In this search, the setting that changes is the strain along [0001] under uniaxial stress, and the goal is a mean nearest-neighbour distance of 1.8909 Å for GaCuO2 (R-3m), within 0.0010 Å. All runs use PBEsol in VASP. The calculations can only be carried out at a fixed set of settings, namely -0.8, 0, +0.8 and +1.6 %.

The search opens at 0 %, with a result of 1.8820 Å.

It is known that stretching a crystal usually moves its atoms apart. Because the result obtained so far is too low, the next run uses +0.8 %, and it yields 1.8910 Å.

This result is within the tolerance, which brings the search to an end.